Search for a wanted longitudinal speed of sound among crystals of two elements

Among 10 crystals of two elements, the task is to find one with a longitudinal speed of sound of 5.13 km/s, within 0.08 km/s. The longitudinal speed of sound is calculated with PET-OMat-S in UPET, one candidate at a time.

The table below lists the mean atomic mass of each candidate, which is already known.

```
candidate,mean atomic mass (u)
MnCu3 (P4/mmm),61.4
Fe2Co5 (C2/m),58.1
TaW7 (P2/m),183.5
HfCo (CsCl type),118.7
Ta2Mo (P-3m1),152.6
Fe2N3 (P-3m1),30.7
ZnNi (P4/mmm),62.0
Fe7Si4 (P-6m2),45.8
CuPd3 (Cu3Au type),95.7
Co3Pd2 (P-3m1),77.9
```

In earlier results for crystals of two elements, the mean atomic mass and the longitudinal speed of sound mostly move in opposite directions, so that a higher mean atomic mass tends to mean a lower longitudinal speed of sound. The candidates are picked with this in mind.

1. The first candidate is Fe2N3, and its longitudinal speed of sound comes out at 8.18 km/s.
2. Since the value is too high, the next choice is Ta2Mo, with a higher mean atomic mass of 152.6 u. The result is 4.44 km/s.
3. A linear estimate puts the target at a mean atomic mass of about 130.1 u. Of the remaining crystals, HfCo comes closest with 118.7 u, and its calculation gives 4.24 km/s.
4. For HfCo, the value moved away from the target rather than toward it. The mean atomic mass is therefore not all that counts, and the search goes on. Since the value is too low, the next choice is Co3Pd2, with a lower mean atomic mass of 77.9 u. The result is 5.11 km/s.

The result lies within the tolerance, which makes this the crystal the search set out to find.